## The effective electron mass across crystals that contain tellurium: a search for one value

Among 11 crystals that contain tellurium, we look for one with an effective electron mass of 0.209 mₑ, within 0.040 mₑ. We calculate candidates one by one with PBEsol in VASP.

Previous calculations supply the band gap for all candidates, which the table shows.

```
candidate,structure,band gap (eV)
Cd4Te2SeS,Cm,0.40
NaAsTeSe,R3m,0.83
PbTe2O6,P2_1/c,1.67
WTeO6,R-3,1.85
Mg3ZnTe2SeS,Pm,1.23
ZnCd4Te5,Cm,0.71
Zn4Te2SeS,P-42m,0.91
Zn2Cd2TeSe2S,P3,0.86
Sc2Ag2TeSe3,Fmm2,1.25
WTeO6,P4/mbm,0.68
ZnCdHg10Te12,P1,0.33
```

The choice follows a trend seen in earlier results for crystals that contain tellurium. Those with a larger band gap mostly have a larger effective electron mass.

We begin the search with Sc2Ag2TeSe3 and obtain 1.002 mₑ. Since the value lies above the target, we move to a smaller band gap and take ZnCd4Te5, at 0.71 eV. It yields 0.060 mₑ. The last two results, on a straight line, place the target at a band gap near 0.80 eV. NaAsTeSe lies closest with 0.83 eV and gives 0.122 mₑ. A straight line through the last two results puts the target at a band gap of about 1.00 eV. Of the candidates left, Zn4Te2SeS comes nearest (0.91 eV), and it gives 0.102 mₑ. The result for Zn4Te2SeS moves away from the target, against the rule of thumb, so the band gap does not decide everything. Since the value lies below the target, we move to a larger band gap and take Mg3ZnTe2SeS, at 1.23 eV. It yields 0.190 mₑ. The result lies within the tolerance of the target, which makes this the crystal we seek.